Using PBEsol in VASP, we look for the pressure at which the density of Y2GaAg (P4/mmm) comes to 6.815 g/cm³, with a tolerance of 0.020 g/cm³. Our runs are limited to the settings 0, 1.5, 3 and 6 GPa.

The search starts at 6 GPa, where the result is 7.052 g/cm³.

The current value is too high, and pressure raises the density. The next setting is therefore 3 GPa. It returns 6.826 g/cm³. This meets the target of 6.815 g/cm³ within the tolerance, and the search finishes after two runs.